Finding the strain along [001] under uniaxial stress that gives BaSrHf2O6 (P4/mmm) the wanted volume per atom

The question was at which strain along [001] under uniaxial stress the volume per atom of BaSrHf2O6 (P4/mmm) comes to 14.046 Å³, within 0.009 Å³. I answered it by calculations with r2SCAN in VASP. The calculations can only be carried out at -1, -0.5, 0, +0.5 and +1 %, so the answer is limited to these settings.

The calculation at 0 %, the first of the series, gave 14.133 Å³. With the result too high, I relied on the fact that stretching a crystal usually gives it more volume. That points towards -1 %, which gave 14.046 Å³. With this result the target is met within the tolerance, after two runs.